# Crystals that contain aluminium: crystal with a given volume per atom

Of 10 crystals that contain aluminium, one with a volume per atom of 10.39 Å³, within 0.30 Å³, is sought. Each candidate is calculated in turn with revPBE in Quantum ESPRESSO. Known in advance, the mean atomic mass of every candidate:

```
candidate,mean atomic mass (u)
LaYAl2O6 (R32),37.78
AlCu (R-3m),45.26
TaAl (R-3m),103.97
AlPt3 (Cu3Au type),153.06
Al2GaInO6 (R3),33.45
GaAlP2 (P-4m2),39.66
NbAl (R-3m),59.94
YAlO3 (R-3c),32.78
LaAlO3 (R-3c),42.78
TaAl (P4/mmm),103.97
```

In earlier results for crystals that contain aluminium, the volume per atom is mostly larger where the mean atomic mass is higher. This is used to select among the candidates. First candidate: NbAl, with a volume per atom of 17.57 Å³. Above the target, so the choice moves to a lower mean atomic mass. YAlO3 (32.78 u) gives 10.55 Å³. The result matches the target 10.39 Å³, so this is the crystal looked for. The search stops after two runs.